We search 15 crystals that contain iron for a Debye temperature of 316.05 K, within 6.00 K. Candidates are calculated one by one with EAM in LAMMPS. The mean atomic mass is already known for each candidate.

<table>
<tr><th>candidate</th><th>mean atomic mass (u)</th></tr>
<tr><td>Fe2NiPd (P3m1)</td><td>69.20</td></tr>
<tr><td>FeCo6Pt (P4/mmm)</td><td>75.57</td></tr>
<tr><td>Fe5Ni (Cmmm)</td><td>56.32</td></tr>
<tr><td>Fe4CoNi4Pt (Pm)</td><td>71.22</td></tr>
<tr><td>FeNi2Cu (P2/m)</td><td>59.19</td></tr>
<tr><td>FeAg3 (Cu3Au type)</td><td>94.86</td></tr>
<tr><td>FePt2Mo (P4/mmm)</td><td>135.49</td></tr>
<tr><td>Fe3CoNi4Pt4 (Pmm2)</td><td>103.46</td></tr>
<tr><td>Fe7Pd6Pt (P4/mmm)</td><td>87.47</td></tr>
<tr><td>FeCoNi8PdPt (Pm)</td><td>73.82</td></tr>
<tr><td>Fe2Co3Pt (P-3m1)</td><td>80.59</td></tr>
<tr><td>FeCo (Cmmm)</td><td>57.39</td></tr>
<tr><td>Fe7Cu (Fm-3m)</td><td>56.81</td></tr>
<tr><td>Fe3CoNiPt (Amm2)</td><td>80.04</td></tr>
<tr><td>FeCo5Pt6 (Cmmm)</td><td>126.75</td></tr>
</table>

Among crystals that contain iron, those with a higher mean atomic mass mostly have a lower Debye temperature, according to earlier results. The search follows this.

The first candidate is Fe5Ni. Its Debye temperature comes out as 434.37 K. We need to come down, so we choose Fe3CoNi4Pt4, whose mean atomic mass is higher, at 103.46 u. This gives 277.70 K. A linear estimate from the last two points gives a mean atomic mass of about 91.92 u. Of those left, FeAg3 comes nearest, with 94.86 u. It gives 288.73 K. Assuming a straight line through the last two results, the target lies at a mean atomic mass of about 73.56 u. We pick FeCoNi8PdPt, whose mean atomic mass of 73.82 u is closest, and get 365.27 K. The last two results, joined by a straight line, point to a mean atomic mass of about 87.35 u. Nearest among the remaining crystals is Fe7Pd6Pt, with 87.47 u. Its result is 319.82 K. This crystal fits. No further candidate is needed.